The question was at which biaxial strain in its plane the band gap of InSnBiTe4 (single layer) comes to 0.350 eV, within 0.004 eV. I answered it by calculations with PBE in VASP 6.6.1. As it stands, we can compute results at -0.75, 0, +0.75 and +1.5 % and at no other settings.

At 0 %, the first calculation gave 0.322 eV.

Since the value was too low and the direction was not yet known, I made a second run at -0.75 %, obtaining 0.296 eV.

A linear estimate based on the last two runs gives about +0.81 %, so I took the nearest available setting, +0.75 %. It gave 0.352 eV.

With this result the target is met within the tolerance, after three runs.